### Which of the crystals that contain magnesium meets a target minimum direct gap

Among 14 crystals that contain magnesium, which one reaches a minimum direct gap of 1.19 eV, within 0.20 eV? Calculations with HSEsol in VASP 6.6.1 go through them one at a time. The geometries come from an earlier relaxation with r2SCAN. Here is the mean atomic mass of every candidate, which is known beforehand.

| candidate | mean atomic mass (u) |
|---|---|
| MgS (wurtzite) | 28.2 |
| MgCd2S3 (Cmc2_1) | 57.6 |
| Mg2SiGeO6 (R3) | 24.5 |
| MgGeSnS3 (P3m1) | 52.0 |
| Mg3As2 (Pn-3m) | 44.6 |
| CaMgBiF (P4/nmm) | 73.1 |
| MgV2O6 (C2/m) | 24.7 |
| MgTiO3 (R-3) | 24.0 |
| MgAg2SnS4 (I-42m) | 60.9 |
| Mg4Hg2SeS5 (P3m1) | 61.5 |
| MgTe (rock salt) | 76.0 |
| MgBe2P2 (P-3m1) | 20.9 |
| Mg2GeSnO6 (R3) | 33.6 |
| MgZn2CdO4 (Amm2) | 41.4 |

Among crystals that contain magnesium, a higher mean atomic mass has mostly gone with a smaller minimum direct gap in earlier results. That is used here to pick candidates. The search opens with MgS, and the result is 4.42 eV. That is too high, so a crystal with a higher mean atomic mass is next: Mg4Hg2SeS5, whose mean atomic mass is 61.5 u. It gives 1.15 eV. That matches 1.19 eV closely enough, so this crystal is the one.